Among 9 crystals of space group Pm, the one sought has a band gap of 0.335 eV, allowing 0.030 eV. Its band gap is obtained candidate by candidate with PBEsol in PySCF 2.15.1. The geometries used here come from an earlier relaxation with r2SCAN. The table lists the candidates with their known mean atomic masses.

```
candidate      mean atomic mass (u)
SiGe4SnN8                        39
Al2In2As3P                       67
Al2In2BiAs3                      90
TaNb3Si3Ge                       77
Si3Ge3Sn2                        67
In8As5P3                         87
Si7Ge                            34
Al2In2SbAs3                      79
Al5Ga2In3As10                    68
```

In earlier results for crystals of space group Pm, crystals whose mean atomic mass is higher mostly had a smaller band gap. The search follows this rule within the family. Starting with Al2In2As3P gives 0.636 eV. Since the result exceeds the target, Al2In2SbAs3 follows, its mean atomic mass being higher at 79 u. The result is 0.319 eV. That value meets the target of 0.335 eV, so this crystal is the one looked for.